Search among crystals that contain zinc for a chosen bulk modulus

Among 12 crystals that contain zinc, which has a bulk modulus of 85.5 GPa, within 4.0 GPa? To find out, we calculated the bulk modulus of one candidate at a time with MACE-MPA-0 in MACE.

From earlier calculations, the formation energy of each candidate is known. We list these values here.

| candidate | structure | formation energy (eV/atom) |
|---|---|---|
| Hf2ZnHgO6 | R32 | -2.56 |
| Mg2ZnSnO4 | P4/mmm | -1.79 |
| Mg4ZnO5 | Immm | -2.56 |
| MgZn2P2 | P-3m1 | -0.37 |
| MgZnIn4O8 | F-43m | -1.85 |
| Mg2Zn5CdO8 | P1 | -1.81 |
| ZnAl3GaCdO8 | P-1 | -2.32 |
| ZnIn2SnO6 | R3 | -1.69 |
| ScZn3InO6 | R3m | -2.04 |
| Sr2ZnTeO6 | Fm-3m | -2.16 |
| ZnCu2SiO4 | P-3m1 | -1.20 |
| Mg2ZnCdO4 | C2 | -2.02 |

In earlier results for crystals that contain zinc, the formation energy and the bulk modulus mostly move in opposite directions, so that a higher formation energy goes with a lower bulk modulus. We use this to pick candidates.

1. The first candidate is Mg2ZnCdO4, whose bulk modulus comes out as 142.8 GPa.
2. This is above the target, so we turned to ZnCu2SiO4, whose formation energy of -1.20 eV/atom is higher. Its result is 134.2 GPa.
3. Too high a value calls for a higher formation energy. The next candidate is MgZn2P2, at -0.37 eV/atom, and it gives 76.5 GPa.

The search did not yield a suitable crystal for the target of 85.5 GPa. Based on the values obtained and the rule used to choose candidates, such a crystal should have a formation energy between -1.20 eV/atom and -0.37 eV/atom. There is no untried candidate in this range. The nearest value was that of MgZn2P2, 76.5 GPa.